The share of I replaced by Br at which Zn2PI (P3m1) reaches the wanted mean nearest-neighbour distance

In this part we want to find the share of I replaced by Br at which the mean nearest-neighbour distance of Zn2PI (P3m1) reaches 2.373 Å, within 0.002 Å. To answer this we ran calculations with r2SCAN in GPAW 26.7.0. The runs were limited to 0, 33.3, 66.7 and 100 %, so no other settings were available to us.

At 33.3 %, the result is 2.389 Å. The result is too high. With only one point the direction is unclear, so we checked 100 % as well: 2.358 Å. A linear estimate based on the last two runs gives about 68 %. We ran 66.7 %, as close to that as possible, and obtained 2.373 Å. This is close enough to 2.373 Å, and we are done after three runs.

The table that follows gives each of these runs in the order they were performed.

| share replaced (%) | mean nearest-neighbour distance (Å) |
|---|---|
| 33.3 | 2.389 |
| 100 | 2.358 |
| 66.7 | 2.373 |